We vary the biaxial strain in the (11-20) plane for Ti2InC (P6_3/mmc). The goal is an in-plane stress of -3.60 GPa, within 0.50 GPa. The calculations use PBEsol in VASP. Settings in between cannot be run. The allowed settings are -1.5, -0.75, +0.75 and +1.5 %.

We begin with -1.5 %. This gives -5.00 GPa.
The result so far is too low. We know that more stretching needs more tensile stress. So the next run uses +0.75 %. It gives 2.28 GPa.
Draw a straight line through the last two results. It meets the target near -1.07 %. The closest setting we can use is -0.75 %, which gives -2.43 GPa.
The settings -1.5 % and -0.75 % are neighbours. The target of -3.60 GPa lies between their results. Neither result is within the tolerance. The closer one is -0.75 %, with -2.43 GPa. A straight line between the two results reaches -3.60 GPa at about -1.09 %.